The question now is which of 9 crystals that contain nickel has a density of 9.78 g/cm³, to within 0.20 g/cm³. I calculate the density with PBEsol in the unnamed code, one candidate at a time. I already know the mean atomic mass of all candidates. Here it is:

```
candidate         mean atomic mass (u)
YNi2P2 (I4/mmm)                     54
Ni8CN (P4/mmm)                      50
Ni3PtGe4 (Pm)                       83
InNi4Ge3 (Im-3m)                    71
NiCl (rock salt)                    47
Fe4CoNiPt2 (Cm)                     91
NiWO4 (P2/c)                        51
NiS (NiAs type)                     45
Ni2GeO4F2 (Pnma)                    32
```

Earlier results for crystals that contain nickel show that those with a higher mean atomic mass mostly have a higher density. I use this to guide my choice.

For Ni2GeO4F2, the first candidate, I find 5.27 g/cm³. Since the value lies below the target, I choose a crystal with a higher mean atomic mass. This is InNi4Ge3 (71 u), which gives 8.93 g/cm³. From a linear estimate based on the last two results, the target should lie near a mean atomic mass of 80 u. The closest remaining candidate is Ni3PtGe4 (83 u). It gives 9.87 g/cm³. This is close enough to the target of 9.78 g/cm³, so I stop here with this crystal after three runs.